Setting the maximum zone-centre phonon frequency without LO shift of Si (diamond) through the choice of pressure

For Si (diamond), the pressure giving a maximum zone-centre phonon frequency without LO shift of 513.1 cm⁻¹ within 2.0 cm⁻¹ is located with PBE calculations in VASP 6.6.1. Calculations are available only at 0, 2, 4, 6 and 8 GPa.

Starting at 0 GPa, the result is 502.4 cm⁻¹. The first run, at the limit of the available settings, gave too low a value. Only the settings on one side are left, and 4 GPa is tried next: 523.2 cm⁻¹.

A linear estimate from the last two runs puts the target at about 2.1 GPa. The nearest setting available is 2 GPa, which gives 513.2 cm⁻¹. This is within tolerance of the target, and the search ends.